Minimum direct gap as a selection criterion for crystals that contain phosphorus

This section describes a search among 11 crystals that contain phosphorus for one whose minimum direct gap equals 1.887 eV, within 0.060 eV. Each candidate is calculated individually with r2SCAN in GPAW. Prior to these calculations, all structures were relaxed with LDA.

The known values of mean atomic mass for the candidates are given below.

<table>
<tr><th>candidate</th><th>mean atomic mass (u)</th></tr>
<tr><td>GaInAsP (R3m)</td><td>72.6</td></tr>
<tr><td>Al5BPN5 (P3m1)</td><td>20.6</td></tr>
<tr><td>GaInP2 (Pmn2_1)</td><td>61.6</td></tr>
<tr><td>Al4GaP5 (Imm2)</td><td>33.3</td></tr>
<tr><td>Al2In2As3P (Pm)</td><td>67.4</td></tr>
<tr><td>Al4AsP3 (Amm2)</td><td>34.5</td></tr>
<tr><td>Ga3SbAsP (Imm2)</td><td>72.8</td></tr>
<tr><td>GaP (wurtzite)</td><td>50.3</td></tr>
<tr><td>In3As2P (P3m1)</td><td>87.5</td></tr>
<tr><td>Ga3AsP2 (I-4m2)</td><td>57.7</td></tr>
<tr><td>GaP (R-3m)</td><td>50.3</td></tr>
</table>

Previous calculations on crystals that contain phosphorus show a tendency for the minimum direct gap to be smaller when the mean atomic mass is higher. This tendency informs the choice of the next candidate.

1. GaInAsP is taken as the first candidate. The calculated minimum direct gap is 0.465 eV.
2. This is too low, so a crystal with a lower mean atomic mass is chosen next: Al5BPN5, with a mean atomic mass of 20.6 u. It gives 2.015 eV.
3. As the result is too high, a candidate with a higher mean atomic mass is taken next. For Al4GaP5 (33.3 u), the calculation gives 1.933 eV.

With this result the search is complete after three runs. The crystal matches 1.887 eV within the tolerance.